Using SevenNet with SevenNet-l3i5, candidates among 10 crystals that contain silicon are calculated one by one until one has a density of 4.140 g/cm³, within 0.100 g/cm³.

Candidates with their known mean atomic mass:

| candidate | structure | mean atomic mass (u) |
|---|---|---|
| SiGe3O8 | Cc | 31.2 |
| TiPd2IrSi4 | Pm | 70.7 |
| Si3GeSn2 | I-4m2 | 65.7 |
| Zr2SiGeO8 | P3 | 34.3 |
| ScInSi2O7 | C2 | 29.8 |
| CoNiSiGe | P2_1 | 54.6 |
| ZrCuSiAs | P4/nmm | 64.4 |
| Si2Sn3C3 | P3m1 | 56.0 |
| TiTaVSi6 | P2 | 49.8 |
| TiSiGe | F222 | 49.5 |

For crystals that contain silicon, earlier results link a higher mean atomic mass with a higher density in most cases. Candidates are picked with this in mind.

First candidate: ZrCuSiAs, with a density of 6.541 g/cm³. The result is above target. Next comes TiSiGe, whose mean atomic mass is lower at 49.5 u, and it gives 5.470 g/cm³. By a straight-line estimate the target lies at a mean atomic mass of about 31.0 u. Next is SiGe3O8 (31.2 u), the closest left: 5.590 g/cm³. For SiGe3O8 the value went the wrong way. The mean atomic mass alone does not decide the outcome. To bring the value down, ScInSi2O7 is chosen (mean atomic mass 29.8 u, lower). Result: 4.078 g/cm³. It meets the target of 4.140 g/cm³. This is the crystal sought.